Determination of the strain along [001] under uniaxial stress that gives Al2Cu (I4/mcm) the required c-axis Drude plasma energy

The question addressed here is which strain along [001] under uniaxial stress gives Al2Cu (I4/mcm) a c-axis Drude plasma energy of 9.083 eV, with a tolerance of 0.008 eV. The answer is obtained from r2SCAN calculations in the unnamed plane-wave code. Calculations are available only at the following settings: -1.2, 0, +1.2 and +2.4 %.

The first run, at 0 %, gives 9.051 eV.

As the value is too low and its dependence on the setting is not yet known, the next run is made at +1.2 %, with the result 9.082 eV.

The deviation from 9.083 eV is within the tolerance. The search is therefore complete after two runs.